The aim is the biaxial strain in the (001) plane at which MgSiN2 (I-42d) has an in-plane stress of 1.851 GPa, to within 0.400 GPa. Calculations use PBEsol in VASP 6.6.1. Runs are restricted to -2.4, -1.2, +1.2 and +2.4 %, and the search is confined to these settings.

First, +2.4 %: the run gives 3.527 GPa. It is known that more stretching needs more tensile stress. Because the current value is too high, the next run used +1.2 % and obtained 1.815 GPa. This is within the tolerance. The search is complete after two runs. By interpolation between runs, the exact value 1.851 GPa corresponds to about +1.23 %.